# Finding the biaxial strain in the (001) plane that gives TaAlSiGeO8 (I-4m2) a target band gap

Here we search for the biaxial strain in the (001) plane that brings the band gap of TaAlSiGeO8 (I-4m2) to 6.46 eV within 0.01 eV, using GLLB-SC in GPAW. Keep in mind that the structures were not relaxed with the same method: the relaxation was done with r2SCAN. Keep in mind that runs are possible only at -0.5, 0, +0.5 and +1 %.

The first run, at 0 %, gives 6.43 eV. That is too low, and from a single run we cannot tell which way to go. A second run at +1 % gives 6.37 eV. From the last two runs, a straight line suggests -0.50 %. We take the nearest available setting, -0.5 %, and obtain 6.46 eV. With 6.46 eV at -0.5 %, we are within range of 6.46 eV, and the search ends after three runs.